Which of 16 crystals with the cubic perovskite structure has a density of 5.75 g/cm³, to within 0.20 g/cm³? The density is calculated for one candidate after another with PBEsol in VASP. Known values of mean atomic mass for the candidates are collected below.

| candidate | mean atomic mass (u) |
|---|---|
| BaPbO3 | 78.51 |
| NdFeO3 | 49.62 |
| AlInO3 | 37.96 |
| CaCoO3 | 29.40 |
| BaVO3 | 47.25 |
| BaNbO3 | 55.65 |
| AlBiO3 | 56.79 |
| KCrCl3 | 39.49 |
| AgNbO3 | 49.75 |
| SrHfO3 | 62.82 |
| BaZrSe3 | 93.09 |
| SmVO3 | 49.86 |
| BaTaO3 | 73.26 |
| KMgCl3 | 33.95 |
| GaFeO3 | 34.71 |
| CsTaO3 | 72.37 |

The choice of candidates draws on earlier results for crystals with the cubic perovskite structure, in which those with a higher mean atomic mass mostly show a higher density.

1. Starting with AlBiO3, the calculation gives 8.91 g/cm³.
2. Since the result is above the target, CaCoO3 is chosen next for its lower mean atomic mass of 29.40 u. Its result is 4.80 g/cm³.
3. Next, GaFeO3 is chosen, since its mean atomic mass of 34.71 u lies nearest to the 35.73 u given by a straight line through the last two results. It gives 5.78 g/cm³.

Here the result is within the tolerance around the target 5.75 g/cm³, so this is the crystal sought.